# Finding the pressure that gives Zr (hcp) a chosen lattice parameter c

For Zr (hcp), the question is which pressure brings the lattice parameter c to 5.093 Å, within 0.003 Å. Runs with PBEsol in VASP settle it. We are restricted to the settings 0, 1.5, 3 and 4.5 GPa, since these are the only ones for which calculations can be run.

We begin at 0 GPa and obtain 5.119 Å.
It helps here to recall that pressure usually shortens the lattice parameters. The value obtained so far is too high, so the next run uses 1.5 GPa, on the side this indicates, and yields 5.101 Å.
We moved the right way, though not far enough, and so continue to 4.5 GPa, which yields 5.069 Å.
The target thus lies between the results at 1.5 GPa and 4.5 GPa, so the next run is made at 3 GPa, between the two. It gives 5.084 Å.
Here the search finds no suitable setting. The target of 5.093 Å falls between the results for 1.5 GPa and 3 GPa, yet both miss it by more than the tolerance. The best available choice is 1.5 GPa, with 5.101 Å. Linear interpolation between the two results suggests the target would be met at about 2.2 GPa.